# Reaching a set mean nearest-neighbour distance in MgTa2O6 (P4_2/mnm) by changing the thickness of a film with (001) faces

For MgTa2O6 (P4_2/mnm), which thickness of a film with (001) faces brings the mean nearest-neighbour distance to 1.899 Å, within 0.004 Å? We calculate it with PET-OMat-S+D3(BJ), using UPET 0.3.1. Only 4.6, 9.2, 13.8 and 18.4 Å are possible settings for a run here.

Run one, at 13.8 Å: 1.937 Å.

Too high, and with a single point the direction is unclear. A second run at 9.2 Å gives 1.897 Å.

This is close enough to 1.899 Å, within the tolerance. The search ends after two runs.